# Which share of Bi replaced by Sb gives ZrCoBi (half-Heusler) the density we want?

The task is to find the share of Bi replaced by Sb at which ZrCoBi (half-Heusler) has a density of 8.0 g/cm³, within 0.1 g/cm³, using PET-OMat-S calculations in UPET 0.3.1. Here the choice is restricted: a run can be set up at 0, 25, 50, 75 and 100 %, but nowhere else.

The first run, at 50 %, gives 9.0 g/cm³. This lies above the target. A second run at 25 % is needed to find the direction, and it gives 9.4 g/cm³. The last step went the wrong way, so the next run is on the other side, at 75 %. It gives 8.5 g/cm³. Heading the right way but not yet there, the next calculation goes on to 100 %. It returns 8.0 g/cm³. Close enough: the search is complete.